## Finding the biaxial strain in the (010) plane at which ZrO2 (Pca2_1) reaches a target density

To answer at which biaxial strain in the (010) plane the density of ZrO2 (Pca2_1) reaches 5.735 g/cm³ within 0.020 g/cm³, runs with rigid-ion Morse in LAMMPS 22 Jul 2025 are carried out. Only the settings -3, -1.5, 0, +1.5 and +3 % were available for the runs.

A first run is made at 0 % and gives 5.976 g/cm³.

It is known that stretching a crystal usually lowers its density. With the present value too high, the next run therefore uses +1.5 %, which yields 5.861 g/cm³.

According to a linear estimate from the last two runs, the target lies near +3.1 %. The closest available setting, +3 %, gives 5.742 g/cm³.

This is within the tolerance, so the search ends here.